We look for the pressure at which CeRu4P12 (Im-3) has a minimum optical phonon frequency of 90 cm⁻¹, within 1 cm⁻¹. The runs use MACE-MPA-0 in MACE 0.3.16. Calculations exist for 0, 2, 4, 6 and 8 GPa and for no other settings.

First run: 0 GPa, giving 83 cm⁻¹. After a first run at the end of the range that came out too low, only one direction is left. 4 GPa gives 90 cm⁻¹. The result meets the tolerance. We stop here.